The mean nearest-neighbour distance of crystals that contain magnesium: a targeted screening

The task is to find, among 10 crystals that contain magnesium, a crystal with a mean nearest-neighbour distance of 1.9706 Å to within 0.0300 Å. Each candidate is calculated in turn with SevenNet-l3i5 in SevenNet 0.13.0.

The table below gives the known mean atomic mass of each candidate.

| candidate | structure | mean atomic mass (u) |
|---|---|---|
| MgMnMo2N4 | P-3m1 | 41 |
| Sr2MgReO6 | Fm-3m | 48 |
| MgSnAs2 | R3m | 73 |
| MgZn2Cd3O6 | P3m1 | 49 |
| Mg3Au | P6_3/mmc | 67 |
| MgGa2O4 | spinel | 33 |
| MgSnO3 | R32 | 38 |
| Mg2Zn3O5 | Imm2 | 32 |
| Mg2GeSnO6 | R3 | 34 |
| Mg5Zn3 | Amm2 | 40 |

The choice of candidates was guided by earlier results for crystals that contain magnesium, in which a higher mean atomic mass mostly came with a larger mean nearest-neighbour distance.

The search starts with MgSnAs2, for which the mean nearest-neighbour distance is 2.6142 Å. The value exceeds the target, so the next candidate has a lower mean atomic mass. This is MgZn2Cd3O6, with 49 u, and it gives 2.0793 Å. Following a linear estimate of about 44 u for the mean atomic mass, we choose MgMnMo2N4, the closest remaining candidate at 41 u, and obtain 2.1401 Å. Against the rule of thumb, the step to MgMnMo2N4 moved the result away from the target. The mean atomic mass is therefore not all that matters, and we carry on. To bring the result down, we choose a crystal with a lower mean atomic mass, Mg2GeSnO6 at 34 u, which gives 1.9766 Å. This crystal therefore meets the target of 1.9706 Å, which completes the search after four runs.